Here we search for the share of O replaced by N that brings the lattice parameter a of WMoO6 (P4mm) to 5.345 Å within 0.002 Å, using PBE in VASP. We can only run the calculation at the following settings: 0, 4.17, 8.33 and 16.67 %.

Our first calculation is at 0 %. It gives 5.331 Å.

With the first run at one end of the range giving too low a value, the search can only continue toward the other end. The next step is 4.17 %, which yields 5.344 Å.

With this, we are within the tolerance of the target, and no further runs are needed.